The question here is at which biaxial strain in the (0001) plane the volume per atom of Ni4Si3Ge (R3) reaches 11.46 Å³, within 0.01 Å³. Calculations with PBEsol in VASP 6.6.1 are used to answer it. Calculations are available only at the following settings: -1, -0.5, 0, +0.5 and +1 %.

We begin at 0 % and obtain 11.56 Å³. With the result too high, we can rely on a simple physical fact: stretching a crystal usually gives it more volume. The setting that this suggests next is −1 %, and it gives 11.45 Å³. This is close enough to 11.46 Å³ to end the search, which took two runs in total. Interpolated between the runs, the setting for exactly 11.46 Å³ is about −0.909 %.